The band gap of crystals of space group P3m1 that contain sulfur and the choice of one crystal to match a target

We searched among 13 crystals of space group P3m1 that contain sulfur for one with a band gap of 2.636 eV, within 0.070 eV, calculating the band gap of one candidate at a time with HSE06@PBE in GPAW. We took the crystal structures as previously relaxed with r2SCAN.

For every candidate, the mean atomic mass had been known beforehand. The table below gave it.

| candidate | mean atomic mass (u) |
|---|---|
| Mg2SeS | 39.91 |
| Mg2Zn2SeS3 | 44.32 |
| Zn2Pb2SeS3 | 90.04 |
| Mg3Zn3TeS5 | 46.41 |
| MgZn5Se3S3 | 57.02 |
| Cd5HgSe3S3 | 91.31 |
| Cd5HgS6 | 79.58 |
| Cd3Pb3SeS5 | 99.84 |
| Zn2Cd2TeS3 | 72.42 |
| Zn2Hg2SeS3 | 88.39 |
| Cd4Te2SeS | 101.98 |
| Mg3HgSe2S2 | 61.95 |
| ZnPbS2 | 84.17 |

For crystals of space group P3m1 that contain sulfur, earlier results indicated that a higher mean atomic mass mostly went with a smaller band gap. We used this to choose among the candidates.

We began with Cd5HgS6 and obtained 1.551 eV. The value lay below the target, so the search moved to a lower mean atomic mass. For MgZn5Se3S3, with 57.02 u, the calculation gave 2.642 eV. The result was within the tolerance of the target, which identified this crystal as the one sought.